Which crystal, of 12 crystals of space group P3m1 that contain phosphorus, reaches an elastic constant C11 of 123.2 GPa, within 3.0 GPa? Candidates are calculated singly with MACE-MPA-0 in MACE.

Each candidate's volume per atom is already known from earlier calculations, as listed below.

```
candidate    volume per atom (Å³)
In8Sb3As3P2                 31.20
Ga8Sb3As3P2                 25.26
AlIn5PN5                    16.50
GaIn2P3                     24.84
MnPbAsP                     20.29
AlBiAsP                     26.93
AlGa3PN3                    13.28
AlGa3SbP3                   23.09
Al2In2Sb2PN                 25.44
Al2Ga4As5P                  23.16
Al2SbP                      24.89
Al8Sb3As3P2                 24.85
```

Earlier results for crystals of space group P3m1 that contain phosphorus suggest that a larger volume per atom usually comes with a lower elastic constant C11. The search uses this. The search starts with GaIn2P3, which gives 114.4 GPa. Below the target. Al2Ga4As5P has a smaller volume per atom, 23.16 Å³, and gives 125.2 GPa. This crystal meets the target of 123.2 GPa, and the search ends after two runs.